Calculations with PBEsol, performed in VASP, are used to locate the strain along [001] under uniaxial stress at which NdAl2Ni (Cmcm) has a mean nearest-neighbour distance of 2.509 Å, within 0.002 Å. Within this study, a crystal can be computed at -2, -1, 0, +1 and +2 % only.

An initial run is made at +1 %, and it gives 2.525 Å.
It is well established that stretching a crystal usually moves its atoms apart. As the current result was too high, the setting -1 % was the sensible next choice, and it returned 2.512 Å.
That moved in the right direction, though not sufficiently. Continuing to -2 % yields 2.503 Å.
Between the neighbouring settings -2 % and -1 %, the results straddle 2.509 Å, and neither is close enough to count as a success. Of the two, -1 % comes nearer, giving 2.512 Å. A linear estimate places the target at roughly -1.3 %.

All runs mentioned in the preceding account appear in the table below, listed in the order in which they were performed.

```
strain (%)  mean nearest-neighbour distance (Å)
1                                         2.525
-1                                        2.512
-2                                        2.503
```